The question addressed here is at which strain along [110] under uniaxial stress the transverse strain of Li3Sb (Fm-3m) reaches -0.28 %, within 0.03 %, and calculations with ABINIT at the PBEsol level are used to answer it. Because runs can be performed only at -1.6, -0.8, +0.8 and +1.6 %, the discussion that follows is confined to these settings.

A calculation at +0.8 % provides the starting value of -0.15 %. The result so far was too high, and since a crystal that is stretched in one direction usually shrinks across it, the next run used +1.6 %, which gave -0.29 %. This value is within the tolerance of the target, so no further runs were needed, and the search was complete after two runs. Interpolated between the runs, the setting for a value of precisely -0.28 % is about +1.543 %.